Which of 9 crystals that contain aluminium had a bulk modulus of 55.0 GPa, within 5.0 GPa? To find out, we calculated the bulk modulus of one candidate at a time, using PET-OMAD-S+D3(BJ) in UPET. For each candidate, the volume per atom was available from earlier calculations, and we gathered these values into the table below.

```
candidate	structure	volume per atom (Å³)
Al3GaSb2As2	Pm	24.9
Al2AsP	P3m1	21.1
Sc3AlN4	Pm-3m	10.3
AlIn2P3	P3m1	23.0
Al5Ga2In3As10	Pm	23.6
Al3InSb3As	R3m	27.8
Al2GaInSb4	P1	29.2
YSc2AlN4	Cm	11.0
Al3Ga2In5As10	Pm	24.7
```

Among crystals that contain aluminium, a larger volume per atom had mostly gone together with a lower bulk modulus in earlier results. This pattern helped us decide which candidate to try.

As the first candidate we took Al3Ga2In5As10. The result was 64.0 GPa. Since the value was too high, the next candidate needed a larger volume per atom. We took Al3GaSb2As2 (24.9 Å³), which gave 62.0 GPa. This was too high, so next we chose a crystal with a larger volume per atom: Al3InSb3As, whose volume per atom is 27.8 Å³. It gave 56.9 GPa. That was close enough, and we had found the crystal we were after.